Matching a required volume per atom among crystals that contain aluminium

Which of 11 crystals that contain aluminium has a volume per atom of 8.41 Å³, within 0.50 Å³? The volume per atom is calculated with PBEsol in VASP 6.6.1, one candidate at a time.

For each candidate, the mean atomic mass is already available:

| candidate | structure | mean atomic mass (u) |
|---|---|---|
| TiTaAl2 | Cmmm | 70.7 |
| Al3Pd5 | Pbam | 76.6 |
| MnAl2ReSn2 | P-4m2 | 88.8 |
| Lu2MgAl | Heusler | 100.3 |
| Al4BAs5 | Imm2 | 49.3 |
| La2AlFeSe6 | Fm-3m | 83.4 |
| AlGa2B3N6 | P31m | 23.6 |
| CaLaTiAlO6 | F-43m | 35.0 |
| AlGaIn2N4 | Pc | 47.8 |
| Al7BN8 | P3m1 | 19.5 |
| Al2GaInSbAs5 | Cm | 73.5 |

Among crystals that contain aluminium, a higher mean atomic mass has mostly gone with a larger volume per atom in earlier results, and the search uses this as a guide. The first candidate is Al4BAs5, with a volume per atom of 20.88 Å³. To lower the result, a crystal with a lower mean atomic mass is taken: AlGa2B3N6 (23.6 u). Its result is 8.43 Å³. The result lies within the tolerance, so this crystal is the one sought. The search took two runs.